Calculations with PET-OMAD-S, run in UPET, can tell us at which strain along [010] under uniaxial stress the mean nearest-neighbour distance of Si5GePb2 (Cm) comes to 2.453 Å, within a tolerance of 0.001 Å. It helps to keep in mind that the calculations cover just -3, -2, -1 and 0 %, and nothing beyond these settings.

We begin at 0 %, which gives 2.462 Å. The value so far is too high. Since stretching a crystal usually moves its atoms apart, the next setting to try is −1 %, on the side this points to. It gives 2.457 Å. A linear estimate from the last two runs puts the target near −1.8 %. The nearest setting we can use is −2 %, and it yields 2.453 Å. This is close enough to the target of 2.453 Å, so the search stops after three runs.